This protocol describes a search for the strain along [1-100] under uniaxial stress at which the band gap of S (P3_221) equals 1.830 eV within 0.005 eV. All runs use r2SCAN+D3(BJ) in GPAW 26.7.0. All structures come from a preceding relaxation carried out with PBE+D3(BJ). For this question, only the settings -3, -1.5, 0, +1.5 and +3 % are open to us in the runs.

We start at 0 % and obtain 1.910 eV. Too high. To learn the direction, we make a second run at +3 %, which yields 1.935 eV.

That moved away from the target, so the next run is at −1.5 %, on the other side. Result: 1.871 eV. A straight line through the last two runs reaches the target at about −4.4 %. The nearest available setting is −3 %, which gives 1.829 eV. Since this value is within the tolerance, we stop here, after four runs.